## Finding the pressure at which ScPb2SbO6 (P4/mmm) reaches a target volume per atom

Calculations with CHGNet 0.3.0 in the chgnet package are used to find the pressure at which the volume per atom of ScPb2SbO6 (P4/mmm) equals 13.524 Å³ to within 0.030 Å³. Only the settings 0, 2, 4, 6 and 8 GPa were available for the runs.

With 0 GPa as the first setting, the result is 13.805 Å³. It is known that pressure lowers the volume per atom. With the present value too high, the next run therefore uses 2 GPa, which yields 13.619 Å³. The last step went the right way but not far enough, so the next run is at 4 GPa, further on. It gives 13.464 Å³. Neither of the adjacent settings 2 GPa and 4 GPa meets the tolerance, although the target of 13.524 Å³ lies between their results. The closest result belongs to 4 GPa, with 13.464 Å³. A linear estimate between the two puts the crossing at roughly 3.2 GPa.